# Searching crystals that contain selenium for a target elastic constant C11

This search asks which of 9 crystals that contain selenium has an elastic constant C11 of 67.6 GPa to within 2.0 GPa. Candidates are calculated one by one with PET-OMAD-S, using UPET 0.3.1. From earlier calculations, the candidates have the following volumes per atom.

```
candidate         structure  volume per atom (Å³)
ZnCd5SeS5              P3m1                 24.35
Pb8TeSeS6              R-3m                 26.95
LiCuAg2Se2            P-6m2                 16.45
CsIn4Se3             P4/mmm                 33.09
GePbSeS                 R3m                 23.63
Zn3Hg3TeSe2S3          P31m                 24.63
Rb2Se          antifluorite                 41.89
Ba3GeSe4             P4/mmm                 32.44
Hg5Te2Se3               R3m                 31.14
```

The choice is guided by a trend seen in earlier results for crystals that contain selenium: a larger volume per atom mostly means a lower elastic constant C11.

1. Our first choice is ZnCd5SeS5, with a result of 82.7 GPa.
2. The result is above the target. Next is Pb8TeSeS6, with a larger volume per atom of 26.95 Å³, which gives 84.5 GPa.
3. The rule of thumb fails for Pb8TeSeS6, whose result lies further from the target. So the volume per atom is only part of the story, and we go on. We need a lower value, so we choose Ba3GeSe4 with its larger volume per atom of 32.44 Å³. It gives 68.9 GPa.

The search ends here, since this crystal is the one sought.